At which biaxial strain in the (010) plane does the density of ZrTi2PdSi4 (Pm) reach 5.49 g/cm³, within 0.01 g/cm³? Calculations with PBEsol in VASP answer this. Calculations are available only at the following settings: 0, +0.5, +1 and +1.5 %.

A first calculation at +1 % yields 5.47 g/cm³. The value so far is too low. Since stretching a crystal usually lowers its density, the next setting lies on the side that corrects this, and it is 0 %. It gives 5.53 g/cm³.

By a linear estimate from the two latest runs the target lies at about +0.67 %, so the next run is made at +0.5 %, the nearest setting available. It gives 5.50 g/cm³. This lies within the tolerance of the target, so the search ends after three runs.